The task is to find, among 12 crystals that contain silver, a crystal whose longitudinal speed of sound is 4.43 km/s within 0.09 km/s. Each candidate is computed in turn with SevenNet-l3i5 in SevenNet. Here are the candidates together with their mean nearest-neighbour distance, taken from earlier calculations.

```json
[
  {"candidate": "Mg14AgSb (P-6m2)", "mean nearest-neighbour distance (Å)": 3.1070},
  {"candidate": "Al2Ni2Cu3Ag (Pmm2)", "mean nearest-neighbour distance (Å)": 2.5444},
  {"candidate": "InNiAg2Au (R3m)", "mean nearest-neighbour distance (Å)": 2.7725},
  {"candidate": "GaNiAgPd (Cm)", "mean nearest-neighbour distance (Å)": 2.6679},
  {"candidate": "Ca3Ag2 (P4/mbm)", "mean nearest-neighbour distance (Å)": 3.1360},
  {"candidate": "RbIn6Ag4 (P-6m2)", "mean nearest-neighbour distance (Å)": 2.9964},
  {"candidate": "CoAg4PdSn2 (Pm)", "mean nearest-neighbour distance (Å)": 2.8197},
  {"candidate": "Cu4AgAu3Sn4 (Amm2)", "mean nearest-neighbour distance (Å)": 2.7113},
  {"candidate": "Al6CoCu2Ag (P3m1)", "mean nearest-neighbour distance (Å)": 2.4526},
  {"candidate": "Al2AgAuO4 (C2/m)", "mean nearest-neighbour distance (Å)": 1.9815},
  {"candidate": "Ni3AgSn2Sb (Cm)", "mean nearest-neighbour distance (Å)": 2.5663},
  {"candidate": "CuAgGeS3 (Cm)", "mean nearest-neighbour distance (Å)": 2.3033}
]
```

Earlier results for crystals that contain silver show that those with a larger mean nearest-neighbour distance mostly have a lower longitudinal speed of sound. This guides the choice of the next candidate.

To start, we take RbIn6Ag4, which gives 2.58 km/s. Too low, then. Next is CuAgGeS3, whose mean nearest-neighbour distance of 2.3033 Å is smaller, and it yields 4.37 km/s. This is the crystal we were looking for, so the search ends.